The objective is to find, among 8 crystals of space group R3 that contain nitrogen, a crystal whose minimum optical phonon frequency is 82.58 cm⁻¹ within 5.00 cm⁻¹. Each candidate is calculated separately with PBEsol in Quantum ESPRESSO. The mean atomic masses of the candidates are known beforehand and are tabulated below.

```
candidate,mean atomic mass (u)
B6PN5,14
Hf3Si3N8,52
Zr3Si3N8,34
Si3Ge3N8,30
Hf3Sn3N8,72
Al5GaN6,24
Hf3Ge3N8,62
ScAl5N6,22
```

For crystals of space group R3 that contain nitrogen, earlier results indicate that the minimum optical phonon frequency is mostly lower where the mean atomic mass is higher. This trend is used to select the next candidate. A first calculation, for Si3Ge3N8, gives 171.03 cm⁻¹. With the result too high, a candidate with a higher mean atomic mass is selected, namely Hf3Si3N8 at 52 u. It yields 84.23 cm⁻¹. This is the crystal in question, and no further candidates are examined.